### TiSnPb2O6 (Pmm2): finding the biaxial strain in the (001) plane that gives the wanted strain normal to the plane

I want to know at which biaxial strain in the (001) plane the strain normal to the plane of TiSnPb2O6 (Pmm2) reaches 1.729 %, within 0.400 %. I answer this with PBE calculations in VASP 6.6.1. The available runs cover -1.6, -0.8, +0.8 and +1.6 % and nothing in between.

I start at +0.8 % and get -1.772 %. With the value too low, I used what is known from physics: a crystal that is stretched in a plane usually gets thinner across it. That pointed me to -0.8 %, and the run gave 1.494 %. This result meets the target within the tolerance, and two runs were enough.